## Search over thickness of a film with (10-10) faces for a set minimum direct gap of GaP (wurtzite)

The question is which thickness of a film with (10-10) faces brings the minimum direct gap of GaP (wurtzite) to 1.628 eV, within 0.007 eV. Calculations with PBE in the unnamed code answer it. The available settings are 6.7, 10.1, 13.5 and 16.8 Å. No others can be run.

Starting at 13.5 Å yields 1.504 eV. Too low. A probe at 16.8 Å is needed to find the direction. It yields 1.483 eV. The last step went the wrong way. The next run is at 10.1 Å, on the other side. It gives 1.518 eV. The direction was right, the step too short. So the search continues to 6.7 Å. The result is 1.631 eV. The result lies within the tolerance. No further runs are needed.